Among 10 crystals that contain sulfur, the one with a density of 3.8 g/cm³, within 0.3 g/cm³, is sought. Candidates are calculated one after another with RPBE, using VASP 6.6.1. The candidates and their known mean atomic mass are listed below.

| candidate | structure | mean atomic mass (u) |
|---|---|---|
| PtS | P4_2/mmc | 113.6 |
| ZnS | wurtzite | 48.7 |
| CdS | wurtzite | 72.2 |
| CaS | rock salt | 36.1 |
| Na2S | antifluorite | 26.0 |
| BiS | CsCl type | 120.5 |
| K2S | antifluorite | 36.8 |
| PbS | rock salt | 119.6 |
| MgS | zinc blende | 28.2 |
| LaS | rock salt | 85.5 |

Among crystals that contain sulfur, earlier calculations indicate that those with a higher mean atomic mass generally also have a higher density, and the selection was made on this basis.

The first candidate is K2S, with a calculated density of 1.6 g/cm³. The result lies below the target, so CdS, whose mean atomic mass is higher at 72.2 u, is calculated next. It yields 4.4 g/cm³. Since the result is too high, ZnS is chosen next for its lower mean atomic mass of 48.7 u. Its calculated value is 3.8 g/cm³. This crystal is therefore the one sought.